For ScN (rock salt), the strain along [110] under uniaxial stress is varied until the transverse strain is within 0.04 % of -0.40 %. The runs use PBE in CP2K. Only the following settings can be computed: -2.4, -1.2, +1.2 and +2.4 %.

A first run at -1.2 % yields 0.22 %. The value so far is too high. Since a crystal that is stretched in one direction usually shrinks across it, the next setting is +2.4 %, which gives -0.42 %. With this result the target of -0.40 % is met within the tolerance, after two runs in total. From interpolation between the calculated points, -0.40 % corresponds to roughly +2.29 %.